Biaxial strain in the (0001) plane as a route to a target density in MoSiC2 (P3m1)

At which biaxial strain in the (0001) plane does the density of MoSiC2 (P3m1) reach 5.23 g/cm³, within 0.01 g/cm³? Calculations with PBE in the unnamed plane-wave code answer this. Runs could be performed at 0, +0.8, +1.6 and +2.4 % and at no other settings.

Starting at +2.4 %, the value obtained is 5.06 g/cm³. The value so far was too low. Since stretching a crystal usually lowers its density, the next run moved to +0.8 %, which gave 5.18 g/cm³. The last two runs, joined by a straight line, point to about +0.13 %. The closest available setting, 0 %, gives 5.24 g/cm³. Since this is within the tolerance of the target value, the search was complete after three runs.